We determine the biaxial strain in its plane at which Tl2ICl (single layer) has a maximum zone-centre phonon frequency without LO shift of 147 cm⁻¹. The tolerance is 1 cm⁻¹. Calculations use PBE as implemented in VASP 6.6.1. Calculations are available only at 0, +1.5, +3 and +6 %.

The initial setting is 0 %. It yields 138 cm⁻¹.
Starting from the end of the range gives a value that falls short of the target. All remaining settings lie on one side. The next choice is +1.5 %, giving 143 cm⁻¹.
A straight line through the last two runs reaches the target near +2.7 %. The nearest available setting is +3 %. It gives 148 cm⁻¹.
The target, 147 cm⁻¹, is thus met within the tolerance. In total the search took three runs.